Exercise: setting the minimum direct gap of TiSiSn2O8 (P3m1) by changing the pressure

Here the task is to tune the pressure until the minimum direct gap of TiSiSn2O8 (P3m1) is 3.305 eV, within 0.020 eV. The runs are done with PBEsol in VASP 6.6.1. In this exercise, calculations are limited to 0, 1, 2, 3 and 4 GPa.

The first run, at 0 GPa, gives 3.022 eV. With 2 GPa, the next run gives 3.193 eV. This is the only direction left, because the first run used the last setting at one end of the range and its value was too low. The linear estimate from the last two runs is about 3.3 GPa. Of the available settings, 3 GPa is nearest. It gives 3.272 eV. This is an improvement, but not yet enough, so we continue to 4 GPa and get 3.347 eV. No setting reaches the target. The neighbouring settings 3 GPa and 4 GPa give results on either side of 3.305 eV, but neither is within the tolerance. The closest is 3 GPa, with 3.272 eV. A straight line between the two results reaches 3.305 eV at about 3.4 GPa.